At what biaxial strain in the (10-10) plane does the mean nearest-neighbour distance of ZnGeO3 (R3c) reach 1.907 Å, within 0.002 Å? We answer this with PBE calculations in VASP 6.6.1. Keep the available settings in mind. They are -2, -1, 0, +1 and +2 %, and nothing in between.

At 0 %, the first run gives 1.920 Å. With the value too high, we look to what we know: stretching a crystal usually moves its atoms apart. This points to -1 %, which gives 1.911 Å. We moved in the right direction but fell short. So we go on to -2 %. It gives 1.902 Å. Here the search ends without a match. Between the neighbouring settings -2 % and -1 %, the results bracket 1.907 Å. Neither is close enough. The closer one is -1 %, at 1.911 Å. A straight-line estimate puts the target at roughly -1.4 %.